### Adjusting pressure to reach a target density for Sb (Pm-3m)

This section determines the pressure for which the density of Sb (Pm-3m) is 7.097 g/cm³ within 0.010 g/cm³. All runs use PET-OMat-S in UPET. Runs are available at 0, 1, 2 and 3 GPa and at no intermediate or further settings.

The run at 0 GPa is the first and gives 6.823 g/cm³. So far the result is too low. From physics, pressure raises the density. Accordingly, 1 GPa was run next, and it gave 6.957 g/cm³.

Drawing a straight line through the last two points puts the target near 2.0 GPa. The run at 2 GPa, the nearest available setting, gives 7.028 g/cm³. The straight line through the two most recent results crosses the target at about 3.0 GPa. At 3 GPa, the nearest setting available, the result is 7.090 g/cm³. This is within the tolerance, so the search ends after four runs.

The table below lists all runs described above in the order in which they were carried out.

```json
[
  {"pressure (GPa)": 0, "density (g/cm³)": 6.823},
  {"pressure (GPa)": 1, "density (g/cm³)": 6.957},
  {"pressure (GPa)": 2, "density (g/cm³)": 7.028},
  {"pressure (GPa)": 3, "density (g/cm³)": 7.090}
]
```